This search looks for the pressure at which the mean nearest-neighbour distance of Pt2Si (P6_3/mmc) equals 2.5044 Å within 0.0008 Å. Each run is a PBE calculation in GPAW 26.7.0. In this workflow I am limited to the settings 0, 3, 6 and 12 GPa.

My first run is at 0 GPa and gives 2.5211 Å.

At this point the result was too high. It is known that pressure usually brings the atoms closer together, so the next run used 3 GPa and gave 2.5161 Å.

Drawing a straight line through the last two points, I expect the target at about 10.0 GPa. The run at 12 GPa, the nearest setting, gives 2.5045 Å.

The value is within the tolerance, which completes the search in three runs.

All runs described so far are summarized below, listed in the order they were made.

| pressure (GPa) | mean nearest-neighbour distance (Å) |
|---|---|
| 0 | 2.5211 |
| 3 | 2.5161 |
| 12 | 2.5045 |